Which biaxial strain in the (0001) plane gives Al3Cu2 (P-3m1) a strain normal to the plane of -0.479 %, within 0.090 %? Calculations with PET-OMat-S, carried out in UPET, settle this. Calculations are available only at -1.6, -0.8, +0.8 and +1.6 %.

Starting at -0.8 %, the calculation returns 0.453 %.

Because a crystal that is stretched in a plane usually gets thinner across it, the search can respond to a value that is too high in a definite way. It continues with +0.8 %. That run gives -0.424 %. With this value the target is reached within the tolerance. The search is complete.